**Picking one of the crystals of space group P-4m2 by its minimum optical phonon frequency**

The search runs over 12 crystals of space group P-4m2. The target minimum optical phonon frequency is 53.5 cm⁻¹, within 4.0 cm⁻¹. One candidate at a time gets a PET-OMAD-S calculation in UPET 0.3.1.

We do know the mean atomic mass of every candidate. The table lists it:

| candidate | mean atomic mass (u) |
|---|---|
| MgHgS2 | 72.25 |
| Zn4Se3S | 66.31 |
| TaNbC2 | 74.47 |
| ScAl2Ga3N6 | 32.68 |
| ZnPbS2 | 84.17 |
| Ge3Sn | 84.15 |
| NbAl2W5 | 133.26 |
| Ga3InSb4 | 101.38 |
| Hg4Se3S | 133.92 |
| AlBN2 | 16.45 |
| Cd4Se3S | 89.83 |
| Ga2SbP | 73.05 |

Earlier results give us a hint for crystals of space group P-4m2. Those with a higher mean atomic mass mostly have a lower minimum optical phonon frequency. We let this guide the choice.

The search begins with Zn4Se3S. Its minimum optical phonon frequency is 60.0 cm⁻¹.

Above target. We go to MgHgS2, with its higher mean atomic mass of 72.25 u, and get 52.0 cm⁻¹.

This is close enough to 53.5 cm⁻¹. So this crystal is the one we wanted.